Which of 10 crystals of two elements has a density of 13.578 g/cm³, within 0.300 g/cm³? Candidates are calculated one at a time with vdW-DF-C09 in SIESTA. For all candidates the mean atomic mass is known in advance. The values are:

| candidate | structure | mean atomic mass (u) |
|---|---|---|
| NbSe2 | P6_3/mmc | 83.6 |
| Ge5Sn3 | R3m | 89.9 |
| ScAg | CsCl type | 76.4 |
| Mg3P2 | P-3m1 | 27.0 |
| TiS2 | CdI2 type | 37.3 |
| Ag9Au5 | P3m1 | 139.7 |
| MoSi2 | I4/mmm | 50.7 |
| Ge5Pb3 | R3m | 123.1 |
| HfO2 | fluorite | 70.2 |
| CuAg2 | I4/mcm | 93.1 |

Among crystals of two elements, a higher mean atomic mass has mostly gone together with a higher density in earlier results, and the choice was made accordingly. For the first candidate, NbSe2, the result is 6.339 g/cm³. Too low a value calls for a higher mean atomic mass. The next candidate, Ag9Au5 with 139.7 u, gives 13.607 g/cm³. The search ends here, as this crystal fits the target. In total, two runs were made.